The question is at which share of Ge replaced by P the density of states near the Fermi level of GeSn (Pm) reaches 0.16 states/eV per atom, within 0.01 states/eV per atom. Calculations with LDA in CP2K provide the answer. Only the settings 0, 6.25, 12.5 and 25 % can be examined, as the runs are restricted to these values.

The search begins at 25 %, where the value is 0.19 states/eV per atom. With the first run placed at one end of the range of settings and its result too high, the remaining candidates all lay on one side, and the following run, at 12.5 %, gave 0.14 states/eV per atom. Although the target of 0.16 states/eV per atom lies between the values obtained at the neighbouring settings 12.5 % and 25 %, neither value is within the tolerance, so the search found no setting. The nearest result, 0.14 states/eV per atom, belongs to 12.5 %, and interpolating along a straight line gives about 17.5 % as the point where the target would be reached.